I looked for the pressure at which the mean nearest-neighbour distance of ZrC (rock salt) hits 2.3222 Å (tolerance 0.0009 Å), using PBEsol in the unnamed code. Runs are only available at 0, 2, 4 and 6 GPa.

Starting at 2 GPa: 2.3281 Å. Pressure usually brings the atoms closer together. With the current value too high, that points to 6 GPa, and the run there gives 2.3159 Å. Drawing a straight line through the last two results gives about 3.9 GPa. At 4 GPa, the closest setting, the result is 2.3219 Å. That is within the tolerance, so the search stops here.